**Selecting one of the films that contain phosphorus by its ionisation energy**

Calculations with WC in GPAW are run on 12 films that contain phosphorus, one after the other, until one has an ionisation energy of 4.8 eV within 0.1 eV. All structures had first been relaxed using r2SCAN. The table below lists the band gap of each candidate from earlier calculations.

```
candidate         crystal structure    film  band gap (eV)
Ga5As2P3(100)                    C2  17.5 Å          1.055
Ga2InAs2P(100)                 Imm2   8.1 Å          1.147
GaIn2P3(010)                   Imm2  12.1 Å          1.103
CdPbAsP(010)                     Cc   4.3 Å          0.883
Al4InSb4P(100)                  I-4  14.4 Å          0.517
B3AsP2(11-20)                  P3m1   8.1 Å          0.521
Ba2TlPCl2(11-20)              P-6m2   4.4 Å          0.483
Al3AsPN(11-20)                 P3m1   5.5 Å          0.661
Ga2InP3(110)                 Cmc2_1   7.7 Å          1.789
In3AsP2(11-20)                 P3m1   8.4 Å          1.089
GaInP2(11-20)                  P3m1  10.0 Å          1.383
Cd2PCl(11-20)                   R3m   6.5 Å          1.381
```

Earlier results for films that contain phosphorus show that those with a larger band gap mostly have a higher ionisation energy. This guides the choice.

The search begins with GaInP2(11-20). The calculated ionisation energy is 5.3 eV.

This is too high. A crystal with a smaller band gap is next: In3AsP2(11-20), with 1.089 eV. It gives 5.1 eV.

The linear estimate for the band gap is about 0.648 eV. Al3AsPN(11-20) comes closest among the remaining candidates, at 0.661 eV. Result: 5.2 eV.

For Al3AsPN(11-20), the value moved the wrong way. The band gap is therefore not the only factor. The search goes on. To bring the value down, a crystal with a smaller band gap is chosen. This is Ba2TlPCl2(11-20) (0.483 eV), which gives 3.0 eV.

Linear estimate: a band gap of about 0.629 eV. Nearest candidate left: B3AsP2(11-20), with 0.521 eV. Result: 5.4 eV.

To bring the value down, a crystal with a smaller band gap is chosen. This is Al4InSb4P(100) (0.517 eV), which gives 4.8 eV.

This meets the target of 4.8 eV. The search ends here.